### Finding the right pressure for the density of Li2TiMoO6 (P4/mmm)

For Li2TiMoO6 (P4/mmm), we want a density of 3.764 g/cm³ (within 0.020 g/cm³) and ask which pressure gives it. Calculations with PBE in VASP 6.6.1 were used to find out. The calculations could be done at 0, 5, 10 and 20 GPa only.

The run at 0 GPa comes out at 3.666 g/cm³. Since pressure raises the density and our value was too low, it made sense to try 5 GPa next. That run gave 3.765 g/cm³.

This meets the target of 3.764 g/cm³ within the tolerance, which ends the search. If we interpolate between our runs, the value would be exactly 3.764 g/cm³ at roughly 4.95 GPa.